At which biaxial strain in the (001) plane does Al3Ga (C2/m) have an in-plane stress of 1.54 GPa, within 0.30 GPa? To find out, we run PET-OMAD-S calculations in UPET at several settings. Calculations are available only at -3, -1.5, +1.5 and +3 %, so the answer has to be chosen from among these settings.

Starting at -3 %, the result is -2.96 GPa.

The result up to now is too low. It is known that more stretching needs more tensile stress, so the setting should be changed in that sense, and we therefore try +1.5 %, obtaining 1.42 GPa.

This is within the tolerance, so the search ends here after two runs.